Our aim is to tune the strain along [1-100] under uniaxial stress until the density of TaMoTe3S (P3m1) equals 7.629 g/cm³ within 0.008 g/cm³, with every step computed using optB88-vdW in CP2K. The calculations, however, can only be carried out at -3.6, -2.4, -1.2 and 0 %, and at no other settings.

The first run, at 0 %, gives 7.481 g/cm³.

The result up to this point is too low. It is known that stretching a crystal usually lowers its density, so the setting has to be shifted accordingly, and with -1.2 % the calculation gives 7.530 g/cm³.

If the last two results are joined by a straight line, the target falls at about -3.6 %. The closest setting on offer is -3.6 %, which gives 7.631 g/cm³.

That is within the tolerance around the target of 7.629 g/cm³, which brings the search to an end.